Finding the pressure that gives Zr3Mo2N5 (R-3m) a chosen mean nearest-neighbour distance

The aim is to find the pressure at which the mean nearest-neighbour distance of Zr3Mo2N5 (R-3m) reaches 2.2075 Å, within 0.0007 Å. Calculations with PBEsol in VASP are used to answer this. The choice is limited to 0, 2, 4 and 6 GPa, because runs were possible only at these settings.

A first run at 0 GPa results in 2.2122 Å. Up to this point the value was too high. It is known that pressure usually brings the atoms closer together, so the search moved to 4 GPa and obtained 2.2026 Å. A linear estimate from the last two runs puts the target at about 2.0 GPa, so the next run is at 2 GPa, the nearest setting available. It gives 2.2073 Å. This meets the target within the tolerance, which ended the search.

The runs described so far are summarised below in the order in which they were made.

| pressure (GPa) | mean nearest-neighbour distance (Å) |
|---|---|
| 0 | 2.2122 |
| 4 | 2.2026 |
| 2 | 2.2073 |